# Finding the share of Ga replaced by B that gives AlGa3P4 (P-43m) a chosen bulk modulus

At which share of Ga replaced by B does the bulk modulus of AlGa3P4 (P-43m) reach 85 GPa, within 3 GPa? Calculations with PBEsol in VASP answer this. The available settings are limited to 0, 33.3, 66.7 and 100 %.

The first run is at 100 % and gives 136 GPa. The first run used a setting at one end of the range. Its value was too high. Only settings on one side remain. The next run uses 33.3 %. It gives 99 GPa. The linear estimate from the last two runs is about 8 %. The next run uses the nearest available setting, 0 %, and gives 85 GPa. This is within the tolerance of the target. The search ends with three runs in total.